### Finding the pressure that gives YS (rock salt) a set Fermi velocity

The task: find the pressure that gives YS (rock salt) a Fermi velocity of 9.109 ×10⁵ m/s, within 0.009 ×10⁵ m/s. We calculate with PBEsol in VASP 6.6.1. The runs exist for 0, 0.5, 1 and 2 GPa, and for no other settings.

We start at 0 GPa. The result is 9.025 ×10⁵ m/s. With the first run placed at the extreme end of the range and its result too low, the search could only move in one direction. 1 GPa was therefore tried next, giving 9.111 ×10⁵ m/s. This is close enough. We end the search here. Between the runs, exactly 9.109 ×10⁵ m/s lies at about 0.977 GPa.